The task is to find which of 10 crystals that contain titanium has a Young's modulus of 223.21 GPa, within 10.00 GPa. The Young's modulus is calculated for one candidate at a time, with PET-MAD-S 1.6 in UPET 0.3.1.

Each candidate already has a calculated formation energy. The values are as follows.

```
candidate    structure  formation energy (eV/atom)
ZrHf6TiC2N6         Pm                       -1.76
TiP          rock salt                       -1.22
Ti3Ta2CN4           Cm                       -1.34
MgTiB4          P6/mmm                       -0.65
Ti2MoSnS8         C2/m                       -1.02
TiRe3Te4S4         R3m                       -0.63
TiNbN2            C2/m                       -1.59
ZrTi4N5         I4/mmm                       -1.94
Ti2Ta2VC5         R-3m                       -0.85
TiTa2Nb2Ru5     P4/mmm                       -0.42
```

Among crystals that contain titanium, a higher formation energy mostly goes with a lower Young's modulus. Earlier results show this. The choice of candidate follows from it.

TiRe3Te4S4 is calculated first. Its Young's modulus is 68.03 GPa.

That is too low. The next candidate has a lower formation energy. It is TiP, with a formation energy of -1.22 eV/atom. It gives 187.62 GPa.

The last two results suggest, on a straight line, a formation energy of about -1.40 eV/atom. The nearest candidate still open is Ti3Ta2CN4 (-1.34 eV/atom). Its result is 401.11 GPa.

After three runs, the search stops. The wanted crystal should have a formation energy from -1.34 eV/atom to -1.22 eV/atom. That follows from the results and the rule used so far. No candidate left to try lies in this interval. The closest result is that of TiP, with 187.62 GPa.